Finding the share of Si replaced by Ge that gives Ti3NiSi4 (Pm) a chosen lattice parameter b

Here the share of Si replaced by Ge serves as the setting to be tuned. The goal is a lattice parameter b of 3.8832 Å for Ti3NiSi4 (Pm), within 0.0070 Å, as calculated with PET-OMAD-S in UPET. The available runs cover the settings 0, 6.25, 12.5 and 25 %. No other setting can be run.

A first calculation is made at 0 %. It yields 3.8245 Å. The first run was made at an extreme setting. Its result was too low. This left only the settings on one side as candidates. The next choice was 12.5 %, which gave 3.8846 Å. The result meets the target of 3.8832 Å within the tolerance. No further run is needed, and the search ends after two runs.